# Searching crystals of space group P3m1 that contain sulfur for a target minimum direct gap

Which of 12 crystals of space group P3m1 that contain sulfur has a minimum direct gap of 2.03 eV, within 0.07 eV? We calculate the minimum direct gap for one candidate at a time, with LDA in GPAW. The structures themselves were not relaxed here. That was done before, with PBEsol.

For each candidate, the table shows its known mean atomic mass.

| candidate | mean atomic mass (u) |
|---|---|
| Zn3SeS2 | 57 |
| MgZn3Se2S2 | 55 |
| Mg2Zn2SeS3 | 44 |
| Cd2SeS | 84 |
| Mg6SeS5 | 32 |
| MgZn5Te3S3 | 69 |
| ZnHgSeS | 94 |
| MgCdTeS | 74 |
| Zn3HgS4 | 66 |
| Cd4HgS5 | 81 |
| Mg6Cd2Se3S5 | 48 |
| MgCd2S3 | 58 |

A rule of thumb guides the next pick. In earlier results for crystals of space group P3m1 that contain sulfur, those with a higher mean atomic mass mostly have a smaller minimum direct gap.

The search begins with MgZn3Se2S2. The calculation gives 1.37 eV. That falls short. Next is Mg2Zn2SeS3, whose mean atomic mass is lower at 44 u. The calculation yields 1.88 eV. That is too low. So the next crystal should have a lower mean atomic mass. We pick Mg6SeS5, with 32 u. It gives 2.54 eV. The search ends here without a match. Going by the results so far and the rule behind the search, the wanted crystal should have a mean atomic mass between 32 u and 44 u. None of the untried candidates falls in that range. The closest result came from Mg2Zn2SeS3, at 1.88 eV.